Finding the pressure that gives ZrPtGe (half-Heusler) a chosen density

This example asks at which pressure the density of ZrPtGe (half-Heusler) equals 11.04 g/cm³, to within 0.04 g/cm³. We answer it by calculations in Quantum ESPRESSO with PBEsol. Calculations are available only at the following settings: 0, 3, 6 and 12 GPa.

A first run at 0 GPa yields 10.36 g/cm³. The value so far is too low. Since pressure raises the density, the next setting should lie on the side this indicates, so we try 3 GPa. It gives 10.55 g/cm³. If we draw a straight line through the last two results, it meets the target near 10.7 GPa. We run at 12 GPa, the closest setting available, and obtain 11.06 g/cm³. The search therefore ends after three runs, since the result is within the tolerance.